Among 9 crystals of four elements, a crystal is sought whose volume per atom equals 12.4 Å³, within 0.3 Å³. Each candidate is calculated in turn with PET-MAD-S 1.6 in UPET 0.3.1.

The table below gives the mean atomic mass of each candidate, which is available in advance.

```
candidate	mean atomic mass (u)
W2MoSi5Ge (Cm)	75
ZrHf2C2N (I4mm)	81
K2VAgS4 (Fddd)	46
TiNbCN (P-6m2)	42
La2Ga4Pd3Ir (P4mm)	107
Na2ZnHgH6 (Fm-3m)	32
HfTaSiC (R3m)	100
CaMoPb2O6 (Fm-3m)	65
InAuPd2Sn2 (P-3m1)	127
```

Guided by earlier results for crystals of four elements, in which a higher mean atomic mass mostly came with a larger volume per atom, the search picks its candidates accordingly.

Calculation begins with K2VAgS4, which gives 26.1 Å³. This is too high, so a crystal with a lower mean atomic mass comes next: Na2ZnHgH6, whose mean atomic mass is 32 u. It gives 11.0 Å³. A straight line through the last two results places the target at a mean atomic mass of about 33 u. Of the remaining candidates, TiNbCN comes closest (42 u), and it gives 12.3 Å³. With this value inside the tolerance, the search is complete after three runs.